For Zr3HfSe8 (P-3m1), the biaxial strain in the (0001) plane giving a mean nearest-neighbour distance of 2.670 Å, to within 0.001 Å, was sought through a series of calculations with PBE+D3(BJ) in the unnamed code. Only the settings -0.8, 0, +0.8 and +1.6 % were open to calculation.

The search began at +1.6 %, where the calculation gave 2.687 Å. It was known that stretching a crystal usually moves its atoms apart. As the value was too high, +0.8 % was chosen next, and it gave 2.681 Å.

A straight line through the last two runs reached the target at about −0.67 %. The nearest available setting, −0.8 %, gave 2.670 Å. This was within the tolerance, and the search ended.

Each of the runs described above appears in the table below, in the order in which it was made.

| strain (%) | mean nearest-neighbour distance (Å) |
|---|---|
| 1.6 | 2.687 |
| 0.8 | 2.681 |
| −0.8 | 2.670 |